**The elastic constant C11 of crystals that contain tin and the search for a target value**

We search 9 crystals that contain tin for an elastic constant C11 of 263.1 GPa, within 8.0 GPa, and calculate the elastic constant C11 for one candidate at a time with SevenNet-0 in SevenNet 0.13.0. Earlier calculations give the mean nearest-neighbour distance of each candidate, as listed below.

```json
[
  {"candidate": "SiSnC2 (R3m)", "mean nearest-neighbour distance (Å)": 2.00},
  {"candidate": "HfSiGeSnO8 (I-4m2)", "mean nearest-neighbour distance (Å)": 1.77},
  {"candidate": "SrSnSO2 (P4/mmm)", "mean nearest-neighbour distance (Å)": 2.34},
  {"candidate": "Fe3Sn (Fm-3m)", "mean nearest-neighbour distance (Å)": 2.61},
  {"candidate": "Ba2Sn3PbO9 (P4/mmm)", "mean nearest-neighbour distance (Å)": 2.25},
  {"candidate": "Ba4Sn3PbO12 (Im-3m)", "mean nearest-neighbour distance (Å)": 2.27},
  {"candidate": "CaLi4CdSn2 (R-3m)", "mean nearest-neighbour distance (Å)": 2.84},
  {"candidate": "Cd4SiSnO8 (F-43m)", "mean nearest-neighbour distance (Å)": 1.97},
  {"candidate": "SrSnO3 (cubic perovskite)", "mean nearest-neighbour distance (Å)": 2.23}
]
```

For crystals that contain tin, earlier results link a larger mean nearest-neighbour distance to a lower elastic constant C11 in most cases, and this guides the choice.

The first candidate is Ba4Sn3PbO12, and its elastic constant C11 is 229.9 GPa. With the result below the target, we turn to a smaller mean nearest-neighbour distance. The candidate SrSnO3 has a mean nearest-neighbour distance of 2.23 Å and gives 258.7 GPa. That is close enough to 263.1 GPa, and the search ends with this crystal.